Which of the crystals of space group P4mm that contain silver has the wanted Fermi velocity

Among 10 crystals of space group P4mm that contain silver, we look for one with a Fermi velocity of 2.90 ×10⁵ m/s ± 0.10 ×10⁵ m/s. Candidates are calculated one by one with PBEsol in VASP.

Each candidate's volume per atom, as found in earlier calculations, is given in the table.

\begin{tabular}{lr}
\hline
candidate & volume per atom (Å³) \\
\hline
AlNiCuAg & 12.994 \\
Nb2CuAg & 16.143 \\
FeNiAgPb & 15.747 \\
CuAgIrRu & 13.917 \\
Al2CoAg & 14.054 \\
PrLuZnAg & 22.179 \\
Sc2CuAg & 18.312 \\
PrScZnAg & 20.771 \\
CoCuAg2 & 13.821 \\
TiCuAgW & 14.961 \\
\hline
\end{tabular}

Guide: among crystals of space group P4mm that contain silver, earlier results link a larger volume per atom with a lower Fermi velocity in most cases.

Starting with PrScZnAg, the calculation gives 1.04 ×10⁵ m/s.

Too low, so next a crystal with a smaller volume per atom: Sc2CuAg, at 18.312 Å³. It gives 1.68 ×10⁵ m/s.

A linear estimate puts the target at a volume per atom of about 13.625 Å³. CoCuAg2, at 13.821 Å³, is the nearest remaining candidate and gives 2.90 ×10⁵ m/s.

The search is over: this is the crystal sought. Total: three runs.